Which of 10 crystals of space group P3m1 has an effective electron mass of 0.48 mₑ within 0.01 mₑ? Effective electron mass is calculated one candidate at a time with r2SCAN+SOC in the unnamed code.

Below are the minimum direct gaps of all candidates, as calculated earlier.

\begin{tabular}{lr}
\hline
candidate & minimum direct gap (eV) \\
\hline
B3SbAsP & 1.558 \\
Si5SnC6 & 2.948 \\
MgCd5Te3Se3 & 0.601 \\
Al3SbAsP & 0.944 \\
Si5GeC6 & 3.529 \\
Ga5In3N8 & 0.741 \\
MgPb5Te3Se3 & 0.979 \\
Si11Ge & 1.665 \\
MgCdHgSe3 & 0.570 \\
CdHgSnSe3 & 0.794 \\
\hline
\end{tabular}

In earlier results for crystals of space group P3m1, minimum direct gaps and effective electron masses mostly rise together: a larger minimum direct gap usually means a larger effective electron mass. This guides the choice.

The first candidate, CdHgSnSe3, gives 0.16 mₑ. Since the target is undershot, the next candidate is Si5SnC6, whose minimum direct gap is larger at 2.948 eV, and it returns 0.47 mₑ. Match found after two runs: this crystal meets 0.48 mₑ within tolerance.